How the biaxial strain in the (10-10) plane must be set to reach the wanted lattice thermal conductivity at 300 K in SiC (wurtzite)

Task: determine the biaxial strain in the (10-10) plane for which the lattice thermal conductivity at 300 K of SiC (wurtzite) equals 540.5 W/(m K) to within 7.0 W/(m K), using PBEsol calculations in VASP. We may carry out runs at -2.25, -1.5, -0.75 and 0 % and at no intermediate or additional settings.

Starting at −1.5 %, the calculation gives 596.7 W/(m K). The value is above the target. With a single run the direction is unknown, so we try 0 %, which gives 499.1 W/(m K). A straight line through the last two runs reaches the target at about −0.64 %. The nearest available setting is −0.75 %, which gives 543.7 W/(m K). That is close enough to the target, so we stop here.